## Search over share of Zn replaced by Hg for the lattice parameter c of ZnTe (P6_422)

For ZnTe (P6_422), the share of Zn replaced by Hg is sought at which the lattice parameter c equals 10.1674 Å to within 0.0300 Å. The runs are done with r2SCAN in the unnamed code. The available settings are limited to 0, 33.3, 66.7, 83.3 and 100 %.

At 0 %, the first result is 9.7176 Å. With the extreme setting, the first result was too low. The search therefore continued on the one remaining side with 33.3 %, which gave 9.9352 Å. A straight line through the last two runs reaches the target at about 69 %. The nearest available setting, 66.7 %, gives 10.1638 Å. The value is close enough to the target, so no further run is needed. The search took three runs.